Here I determine, with PBE calculations in GPAW, the biaxial strain in the (001) plane at which BiVO4 (I4_1/amd) has a mean nearest-neighbour distance of 1.8596 Å within 0.0020 Å. I could only run the calculations at -2.4, -1.2, 0, +1.2 and +2.4 %.

The run at 0 % comes first and gives 1.8444 Å. The value so far is too low. Since stretching a crystal usually moves its atoms apart, I moved to +1.2 %, which gave 1.8523 Å. A linear estimate from the last two runs puts the target near +2.3 %, so I run at +2.4 %, the closest available setting. It gives 1.8602 Å. This is within the tolerance, so I stopped after three runs.